Films that contain chlorine: selection by work function

Task: find which of 10 films that contain chlorine has a work function of 5.42 eV, within 0.10 eV. Work function calculated one candidate at a time with PBEsol in VASP 6.6.1.

Candidates with their mean nearest-neighbour distance, as calculated before:

```json
[
  {"candidate": "LuYPCl(11-20)", "crystal structure": "R3m", "film": "5.9 Å", "mean nearest-neighbour distance (Å)": 2.6585},
  {"candidate": "Ti2NCl(10-10)", "crystal structure": "P-3m1", "film": "5.3 Å", "mean nearest-neighbour distance (Å)": 2.2122},
  {"candidate": "Rb2AgCl3(001)", "crystal structure": "–", "film": "8 Å, Rb at the surface", "mean nearest-neighbour distance (Å)": 2.7791},
  {"candidate": "Cu2NCl(100)", "crystal structure": "C2", "film": "7.1 Å", "mean nearest-neighbour distance (Å)": 1.8831},
  {"candidate": "La2CCl(11-20)", "crystal structure": "R-3m", "film": "5.7 Å", "mean nearest-neighbour distance (Å)": 2.5746},
  {"candidate": "Cs2IrCl6(111)", "crystal structure": "Fm-3m", "film": "5.8 Å", "mean nearest-neighbour distance (Å)": 2.5856},
  {"candidate": "Rb2WCl6(111)", "crystal structure": "Fm-3m", "film": "22.7 Å", "mean nearest-neighbour distance (Å)": 2.6032},
  {"candidate": "LuScPCl(11-20)", "crystal structure": "R3m", "film": "3.8 Å", "mean nearest-neighbour distance (Å)": 2.5160},
  {"candidate": "Al2Sn2BrN4Cl(100)", "crystal structure": "–", "film": "7 Å, Cl at the surface", "mean nearest-neighbour distance (Å)": 1.9854},
  {"candidate": "Sb2PClO(100)", "crystal structure": "P4/nmm", "film": "5.8 Å", "mean nearest-neighbour distance (Å)": 2.4116}
]
```

Previous results for films that contain chlorine: larger mean nearest-neighbour distance, mostly smaller work function. Used to order the candidates.

The first candidate, Sb2PClO(100), gives 4.33 eV. To bring the result up, Ti2NCl(10-10) is calculated next, with a smaller mean nearest-neighbour distance of 2.2122 Å. It gives 3.38 eV. Ti2NCl(10-10) moved the result away from the target, against the rule of thumb. Mean nearest-neighbour distance does not decide alone. Search continues. To bring the result up, Cu2NCl(100) is calculated next, with a smaller mean nearest-neighbour distance of 1.8831 Å. It gives 5.47 eV. Accepted as the crystal looked for. Total: three runs.